The question was which of these 15 crystals that contain magnesium reaches a longitudinal speed of sound of 7.44 km/s, give or take 0.20 km/s. I worked through them one by one with r2SCAN in VASP. The table below lists the mean nearest-neighbour distance of each candidate, which I took from earlier calculations.

```
candidate          mean nearest-neighbour distance (Å)
MgSiP2 (I-42d)                                  2.3228
MgCd3O4 (Pm-3m)                                 2.3193
Mg2TeS (R3m)                                    2.5393
MgS (zinc blende)                               2.4477
MgTe (rock salt)                                2.9723
MgAu (CsCl type)                                2.8290
MgSnAs2 (I-42d)                                 2.6175
Mg4SiSnO8 (F-43m)                               1.8675
Mg3Se2S (I-4m2)                                 2.5153
MgH2 (Pnma)                                     1.9782
Mg3ZnO4 (Pm-3m)                                 2.1095
MgCd2Te2Se (P3m1)                               2.7077
CaMg2As2 (P-3m1)                                2.7276
MgV2O6 (C2/m)                                   1.7373
CaMgInAgSe4 (I-4)                               2.6195
```

I chose with one rule in mind: for crystals that contain magnesium, earlier results show the mean nearest-neighbour distance and the longitudinal speed of sound mostly move in opposite directions, so a larger mean nearest-neighbour distance points to a lower longitudinal speed of sound.

The first candidate was MgAu. Its longitudinal speed of sound is 3.62 km/s. That was too low. I tried MgH2 next, with a mean nearest-neighbour distance of 1.9782 Å, which is smaller, and found 7.54 km/s. That makes this the crystal I was after, matching 7.44 km/s closely enough.